### Finding the strain along [100] under uniaxial stress that gives WMoN2 (Pmm2) a chosen Fermi velocity

Here we search for the strain along [100] under uniaxial stress that gives WMoN2 (Pmm2) a Fermi velocity of 5.289 ×10⁵ m/s, to within 0.007 ×10⁵ m/s. The calculations are done with r2SCAN+SOC, using VASP 6.6.1. The atomic positions and cell shapes come from an earlier relaxation with r2SCAN. The settings available to us are limited to -1.5, -0.75, 0, +0.75 and +1.5 %, so the search has to stay within these values.

We begin at 0 %. This first run gives 5.345 ×10⁵ m/s. We are too high so far. A single run does not show which way to go, so a second run at +0.75 % is needed. It gives 5.306 ×10⁵ m/s. The value moved toward the target without reaching it. The next run goes further, to +1.5 %, and gives 5.270 ×10⁵ m/s. The search stops here with no match. A straight line between the results for +0.75 % and +1.5 % reaches 5.289 ×10⁵ m/s at about +1.10 %, but those two neighbouring settings are the nearest we can use, and neither result is within the tolerance. The closer one is +0.75 %, at 5.306 ×10⁵ m/s.